Finding a target density among crystals of two elements

This entry follows a search among 13 crystals of two elements for a density of 9.22 g/cm³, to within 0.40 g/cm³. Each candidate was calculated in turn with PBEsol in VASP 6.6.1.

The candidates are listed below together with their mean atomic mass, which was already available.

\begin{tabular}{lrr}
\hline
candidate & structure & mean atomic mass (u) \\
\hline
HfN & rock salt & 96.2 \\
Mn3C & Pnma & 44.2 \\
FeNi2 & I4/mmm & 57.7 \\
Mg2Sn & antifluorite & 55.8 \\
Nb3Au4 & I4/mmm & 152.4 \\
MgNb & CsCl type & 58.6 \\
NbPt & Pmma & 144.0 \\
YIn3 & Cu3Au type & 108.3 \\
Al5Mo & R-3c & 38.5 \\
Co3Ni & C2/m & 58.9 \\
Si2Ge & I4\_1/amd & 42.9 \\
FeCo & P2\_1/m & 57.4 \\
Ca3Ag8 & Im-3m & 89.4 \\
\hline
\end{tabular}

Among crystals of two elements, a higher mean atomic mass has mostly gone with a higher density in earlier results, and the search uses this. A first calculation for MgNb yields a density of 5.34 g/cm³. The result lies below the target. We therefore moved to a higher mean atomic mass and tried HfN (96.2 u), which gives 14.12 g/cm³. Too high, so we looked for a lower mean atomic mass. The choice is Co3Ni, whose mean atomic mass is 58.9 u, and the result is 9.44 g/cm³. That matches the target of 9.22 g/cm³, and the search ends with this crystal.